## Locating the biaxial strain in the (001) plane at which SrTiO3 (P4mm) attains a given minimum direct gap

For SrTiO3 (P4mm), the biaxial strain in the (001) plane is sought at which the minimum direct gap equals 3.65 eV to within 0.01 eV. The calculations employ HSE06 and were run in VASP 6.6.1. The geometries were not relaxed in the present calculations. They had been relaxed earlier with PBEsol. Only the settings -0.8, 0, +0.8 and +1.6 % are open to calculation in the present work.

The initial run was made at 0 % and produced 3.80 eV. This value is too high, and a single run does not show in which direction to proceed. A second run was therefore made at −0.8 %, giving 3.93 eV. On a straight-line estimate through the last two results, the target lies at about +0.92 %. The next run was therefore made at +0.8 %, the nearest possible setting, and gave 3.71 eV. A straight line through the last two runs reaches the target at about +1.24 %. The nearest available setting is +1.6 %, which gave 3.65 eV. The tolerance is met, and the search is accordingly closed.